This section follows a search for the biaxial strain in the (001) plane that brings the density of TaNb3As2P2 (Cm) to 8.396 g/cm³, with a tolerance of 0.010 g/cm³, based on PBEsol runs in GPAW 26.7.0. Runs are available at 0, +0.75, +1.5 and +2.25 % and at no other settings, which means the setting in question can only be one of these.

At 0 %, the first value obtained is 8.540 g/cm³. It is known that stretching a crystal usually lowers its density. With the current value too high, this pointed the search toward +0.75 %, and the run there gave 8.473 g/cm³. A linear estimate from the last two results places the target near +1.61 %. The closest setting available is +1.5 %, where the value is 8.403 g/cm³. This satisfies the tolerance, and the search is complete.

The table below lists every run described above, in the order in which it was carried out.

| strain (%) | density (g/cm³) |
|---|---|
| 0 | 8.540 |
| 0.75 | 8.473 |
| 1.5 | 8.403 |